**Density of ThBi2 (P4/nmm) as a function of pressure**

This section records a search for the pressure at which the density of ThBi2 (P4/nmm) equals 11.951 g/cm³ to within 0.030 g/cm³. All runs used PBEsol in the unnamed plane-wave code. Calculations are possible at 0, 1, 2 and 4 GPa only, and at no other setting.

I started at 0 GPa, which gives 11.618 g/cm³.
The current value is too low. From physics, pressure raises the density. The next setting is therefore 1 GPa, and there the value is 11.780 g/cm³.
A straight line through the last two runs reaches the target at about 2.1 GPa. The nearest setting available is 2 GPa, which gives 11.933 g/cm³.
With this result the search is finished, after three runs in total.

The following table repeats each run described above, in the sequence in which it was made.

```
pressure (GPa)  density (g/cm³)
0                        11.618
1                        11.780
2                        11.933
```